**Finding a crystal with a given surface energy among films with (10-10) faces**

The search ran over 12 films with (10-10) faces, looking for a surface energy of 2.4 J/m² within 0.1 J/m². Candidates were calculated one after another with PET-OMat-S in UPET.

From earlier calculations we already had the mean nearest-neighbour distance of each candidate, listed below.

```
candidate        crystal structure    film  mean nearest-neighbour distance (Å)
NiCu(10-10)                   R-3m   6.4 Å                                2.437
ZrTaN2(10-10)                P-3m1   7.8 Å                                2.172
CdS(10-10)                wurtzite  14.6 Å                                2.525
Zr2CN(10-10)                  R-3m   3.8 Å                                2.142
NiPd(10-10)                   R-3m   4.7 Å                                2.458
TiAl3Ni2(10-10)              P-3m1   7.2 Å                                2.460
CoTe(10-10)              NiAs type  13.3 Å                                2.564
HfTa2C3(10-10)               P-3m1   5.5 Å                                2.040
ZnS(10-10)                  P6_3mc  10.9 Å                                2.269
Pb3Te2Se(10-10)              P-3m1  11.8 Å                                3.041
AuSn(10-10)              NiAs type  15.0 Å                                2.822
InAs(10-10)               wurtzite  11.1 Å                                2.649
```

The choice was guided by earlier results for films with (10-10) faces, where those with a larger mean nearest-neighbour distance mostly had a lower surface energy.

First up was CoTe(10-10). Its surface energy was 0.5 J/m². That was too low, so the next crystal had a smaller mean nearest-neighbour distance. It was HfTa2C3(10-10), with 2.040 Å, and it gave 3.4 J/m². Going by a straight line through the two latest results, we wanted a mean nearest-neighbour distance near 2.221 Å. That pointed to ZnS(10-10), with 2.269 Å, which gave 0.7 J/m². The linear estimate from the last two results gave a mean nearest-neighbour distance of about 2.125 Å for the target. Nearest among the rest was Zr2CN(10-10), at 2.142 Å, with a result of 2.4 J/m². This was the crystal we wanted, so we stopped there.